# Search among crystals that contain manganese for a target density

A crystal with a density of 7.861 g/cm³, to within 0.300 g/cm³, is to be found among 13 crystals that contain manganese. Each candidate is calculated in turn with revTPSS in VASP.

Known values of the mean atomic mass for the candidates are given in the following table.

| candidate | mean atomic mass (u) |
|---|---|
| MnPt (CsCl type) | 125.0 |
| MnZnTeSe (P3m1) | 81.7 |
| Mn2FeO4 (spinel) | 32.8 |
| MnPt3 (Cu3Au type) | 160.0 |
| Mn2FeSnC (P4/mmm) | 59.3 |
| MnBi (NiAs type) | 132.0 |
| Mn2Sn (P6_3/mmc) | 76.2 |
| MnCoTe (half-Heusler) | 80.5 |
| MnPd (CsCl type) | 80.7 |
| MnMo (CsCl type) | 75.4 |
| MnFe (CsCl type) | 55.4 |
| MnCu3 (Cu3Au type) | 61.4 |
| MnFe7B4 (Cmm2) | 40.8 |

The choice was guided by earlier results for crystals that contain manganese, in which the density is mostly higher where the mean atomic mass is higher.

The search begins with MnPt, which gives 14.141 g/cm³. The last value lies above the target. Moving to a lower mean atomic mass, Mn2FeSnC (59.3 u) is calculated, and 8.688 g/cm³ is obtained. The straight line through the two latest results indicates a mean atomic mass of about 49.3 u. Among those left, MnFe, at 55.4 u, is nearest. It yields 8.584 g/cm³. Since the value is too high, a candidate with a lower mean atomic mass is chosen. MnFe7B4 (40.8 u) gives 7.706 g/cm³. The target of 7.861 g/cm³ is matched within the tolerance by this crystal, and the search was closed after four runs.